Which of 13 crystals that contain silver has a density of 4.96 g/cm³, within 0.20 g/cm³? The density is determined for one candidate at a time with VASP using PBE.

The following table records the mean atomic mass, already known for every candidate.

| candidate | mean atomic mass (u) |
|---|---|
| Cu3Ag3Sn2 (Pmm2) | 94.0 |
| MnInNiAg (P4mm) | 84.1 |
| LaCuAg (P-6m2) | 103.4 |
| Mg2Ag5 (C2/m) | 84.0 |
| TaNbAg2O6 (C2/c) | 58.6 |
| ZrCrAgSe4 (P2/m) | 81.0 |
| Ag3Pd (Cu3Au type) | 107.5 |
| NaAgPdH4 (P4/nmm) | 34.5 |
| MnAg2Sn (Heusler) | 97.3 |
| Cu5AgSb2 (Amm2) | 83.6 |
| AgSi3 (P-6m2) | 48.0 |
| Zr5AgSb3 (P6_3/mcm) | 103.3 |
| LiAg3Br2Cl2 (P4mm) | 70.2 |

Earlier results for crystals that contain silver point to a common trend: where the mean atomic mass is higher, the density is mostly higher as well. This relation guided the choice of candidates.

The first candidate is LaCuAg, whose density comes out as 7.39 g/cm³.

As the result exceeds the target, the search turns to a crystal with a lower mean atomic mass, namely LiAg3Br2Cl2 (70.2 u), and obtains 5.08 g/cm³.

The crystal thus satisfies the requirement, and the search concluded after two runs.